Selecting among crystals that contain magnesium by band gap

Among 14 crystals that contain magnesium, we searched for one with a band gap of 3.46 eV, within 0.10 eV, calculating the band gap with mBJ in VASP for one candidate at a time. Prior to these calculations, the structures were relaxed with r2SCAN.

For all candidates, the mean atomic mass was available beforehand and is listed below.

| candidate | structure | mean atomic mass (u) |
|---|---|---|
| Mg6ZnCdS8 | P-1 | 36 |
| Mg2SiSnO6 | Cm | 29 |
| Mg3Zn2CdS6 | Pm | 42 |
| NaMgAs | P4/nmm | 41 |
| MgZnSn2As4 | Ama2 | 78 |
| Mg2GaAgSe4 | Pmn2_1 | 68 |
| Mg6WTeO12 | R-3 | 32 |
| MgCdO2 | Cm | 42 |
| MgNi2O4 | I4_1/a | 29 |
| MgHfAl2O6 | P-3m1 | 35 |
| Mg2ZnO3 | P-6m2 | 27 |
| Mg7ZnO8 | P2/m | 23 |
| MgZnO2 | Pmm2 | 30 |
| MgZnCd2O4 | Pm | 47 |

Candidates were chosen according to earlier findings for crystals that contain magnesium, in which a higher mean atomic mass mostly accompanied a smaller band gap.

For NaMgAs, calculated first, the band gap came out as 2.35 eV. The value lay below the target, and the search moved to a lower mean atomic mass. The candidate Mg2SiSnO6, with a mean atomic mass of 29 u, gave 3.91 eV. The last two results, joined by a straight line, pointed to a mean atomic mass of about 32 u. Among those left, Mg6WTeO12 was closest at 32 u, and it gave 4.63 eV. Contrary to the guiding tendency, the result for Mg6WTeO12 moved away from the target. Factors other than the mean atomic mass evidently played a role, and the search continued. As the result was too high, Mg6ZnCdS8 followed, with a higher mean atomic mass of 36 u. It gave 2.98 eV. A linear estimate based on the last two results gave a mean atomic mass of about 35 u. The candidate MgHfAl2O6, with 35 u, was closest and resulted in 3.48 eV. This crystal was therefore identified as the one sought, and the search ended after five runs.